Task: find the strain along [001] under uniaxial stress at which the uniaxial stress of Co3Rh (Pmm2) reaches 3.42 GPa, within 0.80 GPa. Calculations with PBE in VASP. Runs are available only at -3, -1.5, +1.5 and +3 %.

Initial setting -1.5 %, result -4.23 GPa. +3 % was chosen next because more stretching needs more tensile stress and the value so far is too low. It gives 7.42 GPa. From a linear fit to the last two runs, target near +1.5 %. Closest setting +1.5 % gives 3.88 GPa. This is within the tolerance around the target of 3.42 GPa, so the search ends here after three runs.

For reference, the runs in the order performed:

| strain (%) | uniaxial stress (GPa) |
|---|---|
| -1.5 | -4.23 |
| 3 | 7.42 |
| 1.5 | 3.88 |